Target: an elastic constant C33 of 47.54 GPa, within 10.00 GPa, among 9 crystals that contain yttrium. Calculations are PBEsol in GPAW 26.7.0, one candidate per run. Here is the volume per atom of each candidate, as known from earlier work:

```
candidate  structure  volume per atom (Å³)
Y2Se3          P-3m1                  25.7
YScAl2O6      P4/mmm                   9.7
Y4As2S3        P-6m2                  24.5
LuYSc2O6          R3                  13.1
YTaSiGeO8        I-4                  10.3
YPS4             I-4                  22.0
Y2CuAgO4       P-6m2                  15.6
LiY3Se2S3      P-62m                  33.7
YTaSi2O8       I-4m2                  11.0
```

Previous results for crystals that contain yttrium link a larger volume per atom with a lower elastic constant C33 in most cases, and I choose the next candidate with that in mind. For YScAl2O6, the first candidate, the result is 412.89 GPa. Too high. I moved to Y2Se3, whose volume per atom is larger (25.7 Å³), and got 69.43 GPa. Above target. Next candidate: LiY3Se2S3, volume per atom 33.7 Å³, which is larger. It gives 46.14 GPa. Good enough: this crystal meets the target, and it took three runs.